Among 13 crystals of four elements, we seek a crystal whose effective electron mass equals 0.226 mₑ to within 0.020 mₑ. Candidates are calculated one after the other with PBE, using VASP 6.6.1.

The band gap of each candidate is known from earlier calculations and is listed in the following table.

| candidate | structure | band gap (eV) |
|---|---|---|
| CaLi2Si2O6 | R-3 | 3.2 |
| AlGa3In2P6 | Pm | 1.1 |
| Mg2HfTiO6 | Fm-3m | 1.1 |
| MgZn3TeS3 | Amm2 | 1.1 |
| Hf2TeSO10 | Pmc2_1 | 1.6 |
| NaScSn2O6 | C2/m | 1.9 |
| Mg2HfSnO6 | P4/mmm | 0.7 |
| Cs3BiSbI9 | P3m1 | 1.8 |
| SrAgAsS3 | Cc | 2.0 |
| BaCaNCl | R3m | 1.7 |
| Mg5TeSe2S2 | I-4m2 | 1.8 |
| HfSi2SnO8 | P-1 | 2.6 |
| Sr2TiSnO6 | P4/m | 2.4 |

Among crystals of four elements, a larger band gap has mostly gone with a larger effective electron mass in earlier results, and the choice is made accordingly. The first calculation, for HfSi2SnO8, yields an effective electron mass of 0.372 mₑ. Too high a result calls for a smaller band gap. The candidate Sr2TiSnO6, at 2.4 eV, gives 0.447 mₑ. The result for Sr2TiSnO6 moved away from the target, contrary to the rule of thumb, so the band gap alone does not determine the outcome. The search continues. Since the value is too high, the search moves to a smaller band gap and takes Cs3BiSbI9 (1.8 eV), which yields 0.316 mₑ. A linear estimate from the last two results puts the target near a band gap of 1.4 eV. The closest remaining candidate is Hf2TeSO10, with 1.6 eV, which yields 1.041 mₑ. Contrary to expectation, the calculation for Hf2TeSO10 moves the result away from the target. The band gap is therefore not decisive by itself. The search is continued. Since the value is too high, the search moves to a smaller band gap and takes Mg2HfSnO6 (0.7 eV), which yields 0.243 mₑ. The crystal thus meets the target of 0.226 mₑ, and no further candidate is examined.